The band gap of crystals that contain titanium and the search for a target value

I wanted to find out which of 11 crystals that contain titanium had a band gap of 2.420 eV, within 0.100 eV. The candidates were calculated one at a time with AM05 in SIESTA 5.4.2.

From earlier calculations, the formation energy of every candidate was already known. These values are listed below.

```
candidate           structure  formation energy (eV/atom)
Ca2TiSnO6               Fm-3m                      -2.613
TiO2                 P4_2/nmc                      -3.040
Sr2TiSnO6               Fm-3m                      -2.761
ZrTiH2                   Pmmm                      -0.450
TiW3N2                   Imm2                      -0.700
Ti3Mo3Si2C4              P3m1                      -0.565
TiNb5W2C4                  Pm                      -0.502
PbTiO3       cubic perovskite                      -2.365
TiSnPb2O6                I4mm                      -1.867
TiTa2Co9                 Cmmm                      -0.292
TiPbSO2                  P4mm                      -1.904
```

The choice was guided by earlier results for crystals that contain titanium, in which a higher formation energy was mostly found together with a smaller band gap. I started with ZrTiH2, which gave 0.000 eV. This was too low, so a crystal with a lower formation energy was chosen next: PbTiO3, whose formation energy was -2.365 eV/atom. It gave 1.594 eV. Since the result was below the target, I moved to a lower formation energy and took TiO2 (-3.040 eV/atom). This gave 2.420 eV. This identified the crystal that had been sought, so no more candidates were checked.